The volume per atom of HfNb3Si4 (Pmmm) is to reach 15.746 Å³ within 0.080 Å³. The pressure needed is found by calculations with PET-MAD-S 1.6 in UPET. Runs are possible only at 0, 4, 8, 12 and 16 GPa.

Run 1 at 0 GPa: 16.225 Å³.

The result is too high, and pressure lowers the volume per atom. The search therefore continues with 8 GPa, giving 15.358 Å³.

A straight line through the last two results points to about 4.4 GPa. The nearest setting, 4 GPa, gives 15.750 Å³.

That matches 15.746 Å³ within tolerance, and the search stops here, after three runs.